For VO2 (rutile), the biaxial strain in the (110) plane was sought at which the volume per atom equalled 9.632 Å³ to within 0.040 Å³. The runs used PBEsol in Quantum ESPRESSO. The set of settings at which runs could be made was restricted to -2.4, -1.2, 0, +1.2 and +2.4 %.

At +2.4 %, the first run gave 10.008 Å³. Because stretching a crystal usually gives it more volume, a result that was too high indicated which side to search next. The workflow ran 0 % and obtained 9.627 Å³. With the result within the tolerance around the target of 9.632 Å³, the search was complete after two runs. Between the runs made, the value of exactly 9.632 Å³ corresponded to about +0.03 %.